**Finding a crystal with a given density among crystals of space group Pm that contain phosphorus**

The task is to find, among 13 crystals of space group Pm that contain phosphorus, a crystal with a density of 2.64 g/cm³. The tolerance is 0.07 g/cm³. The calculations use PET-OMAD-S in UPET, one candidate at a time. The mean atomic mass of all candidates is already available. It is listed below.

| candidate | mean atomic mass (u) |
|---|---|
| In6AsP5 | 77 |
| AlIn5As3P3 | 77 |
| Al2In4SbP5 | 66 |
| Ga3InAs3P | 72 |
| GaIn3As3P | 84 |
| AuB3P3 | 46 |
| Al3GaAs2P2 | 45 |
| Ga3InAs2P2 | 67 |
| Al4In6As2P7N | 59 |
| Al4AsP3 | 34 |
| GaIn3As2P2 | 78 |
| AlGa3As3P | 61 |
| Al5In3Sb3As2P3 | 68 |

For crystals of space group Pm that contain phosphorus, earlier results link mean atomic mass and density. When the mean atomic mass is higher, the density is mostly higher as well. This guides the search. GaIn3As3P is the first candidate. It gives a density of 5.33 g/cm³. Since the result is too high, the next candidate has a lower mean atomic mass. It is Al4AsP3, whose mean atomic mass is 34 u. The calculation gives 2.64 g/cm³. This crystal meets the target within the tolerance. No further candidates are needed.